The task: among 14 crystals that contain molybdenum, find one with a bulk modulus of 54.8 GPa, within 0.7 GPa. Each candidate takes an rVV10 calculation in VASP, run one after another. We start from the mean nearest-neighbour distance values of the candidates, which come from earlier calculations:

<table>
<tr><th>candidate</th><th>mean nearest-neighbour distance (Å)</th></tr>
<tr><td>MoTe2 (R3m)</td><td>2.77</td></tr>
<tr><td>WMo3S8 (P-6m2)</td><td>2.44</td></tr>
<tr><td>WMoSe2S2 (P-6m2)</td><td>2.51</td></tr>
<tr><td>WMoSe6 (Amm2)</td><td>2.42</td></tr>
<tr><td>MoTeSe (P6_3mc)</td><td>2.65</td></tr>
<tr><td>MoSe2 (R3m)</td><td>2.57</td></tr>
<tr><td>WMoSe4 (P-6m2)</td><td>2.58</td></tr>
<tr><td>MoSe2 (CdI2 type)</td><td>2.59</td></tr>
<tr><td>MoSe2 (P6_3/mmc)</td><td>2.57</td></tr>
<tr><td>MoS2 (P6_3/mmc)</td><td>2.44</td></tr>
<tr><td>W3MoTe8 (P-6m2)</td><td>2.77</td></tr>
<tr><td>WMoS4 (P-6m2)</td><td>2.44</td></tr>
<tr><td>WMoSe2S2 (P3m1)</td><td>2.51</td></tr>
<tr><td>W3MoSe8 (P-6m2)</td><td>2.58</td></tr>
</table>

Among crystals that contain molybdenum, a larger mean nearest-neighbour distance mostly goes with a lower bulk modulus, according to earlier results. This helps us choose. The calculation for W3MoTe8, the first candidate, gives 42.1 GPa. This lies below the target. A crystal with a smaller mean nearest-neighbour distance comes next, namely MoSe2 (P6_3/mmc) (2.57 Å), and the result is 50.1 GPa. Since the value is too low, the next candidate has a smaller mean nearest-neighbour distance: WMoSe2S2 (P-6m2) with 2.51 Å, giving 55.0 GPa. That matches 54.8 GPa closely enough, and we have found our crystal.